Among 14 crystals of four elements, one with an effective hole mass of 1.0 mₑ, within 0.1 mₑ, is to be found. Candidates are calculated one at a time with SCAN in GPAW 26.7.0. Structures were relaxed beforehand with r2SCAN, not with the method used here. Earlier calculations give the following values of minimum direct gap for the candidates.

| candidate | minimum direct gap (eV) |
|---|---|
| TiZnCu2Se4 (I-42m) | 0.76 |
| CdPbSeS (P3m1) | 1.13 |
| K2NaRhF6 (Fm-3m) | 2.71 |
| Zn2Al3InO8 (R-3m) | 3.55 |
| La2YTaO7 (Cmmm) | 3.84 |
| CaMg2CdS4 (Cm) | 3.04 |
| YScAlN3 (Imm2) | 1.56 |
| BaZr2PbO6 (Amm2) | 4.23 |
| Mg2AlCuTe4 (I-42m) | 1.84 |
| Mg2AlCuSe4 (I-42m) | 1.91 |
| CaMg2CdO4 (Cm) | 2.36 |
| YScAl2N4 (P4mm) | 0.64 |
| Al2Ga3InP6 (P3m1) | 1.60 |
| CuBSeS (P-4) | 1.84 |

The choice was guided by earlier results for crystals of four elements: where the minimum direct gap is larger, the effective hole mass is mostly larger as well.

A first calculation, for YScAlN3, gives 0.4 mₑ.

The value lies below the target. A larger minimum direct gap is therefore sought, and Mg2AlCuSe4, at 1.91 eV, gives 1.0 mₑ.

This crystal meets the target. The search was completed in two runs.